Among crystals that contain selenium, one with the right effective hole mass

The goal is a crystal with an effective hole mass of 0.345 mₑ, within 0.020 mₑ, from a pool of 15 crystals that contain selenium. Calculations with PBE, run in Quantum ESPRESSO 7.5, check the candidates one by one.

Each candidate's minimum direct gap has been calculated before. The values are as follows.

```
candidate     structure  minimum direct gap (eV)
Zn2Cd2SeS3         P3m1                    1.067
Zn6TeSe4S          P3m1                    0.317
MgSe          rock salt                    2.390
Zn7Se5S2            R3m                    1.184
MgBiSbSe4          C2/m                    1.108
MgPbTeSe            R3m                    0.952
Mg4ZnSe5           C2/m                    1.217
Zn4BeSe5          I-4m2                    1.505
Zn5Te2SeS2        I-4m2                    0.906
ZrPbSeO2         P4/mmm                    1.168
Cd6Te5Se           P31m                    0.507
Mg2Zn2TeSeS2         P1                    1.433
Cd5TeSe2S2        I-4m2                    0.399
NaLiTa2Se6           R3                    0.700
Zn3Te2Se           P3m1                    0.542
```

Within crystals that contain selenium, earlier results link a larger minimum direct gap to a larger effective hole mass in most cases. That link steers the choice.

Calculated first, Zn5Te2SeS2 yields an effective hole mass of 0.250 mₑ. The value is below the target, so the next choice is ZrPbSeO2, with a larger minimum direct gap of 1.168 eV, and it gives 0.184 mₑ. Against the rule of thumb, ZrPbSeO2 takes us further from the target. The minimum direct gap is evidently not the only thing that counts, and the search continues. Since the result is too low, the search turns to Zn4BeSe5, whose minimum direct gap is larger at 1.505 eV. Its result is 0.267 mₑ. Since the result is too low, the search turns to MgSe, whose minimum direct gap is larger at 2.390 eV. Its result is 0.347 mₑ. That matches the target of 0.345 mₑ within the tolerance, so the search ends with this crystal.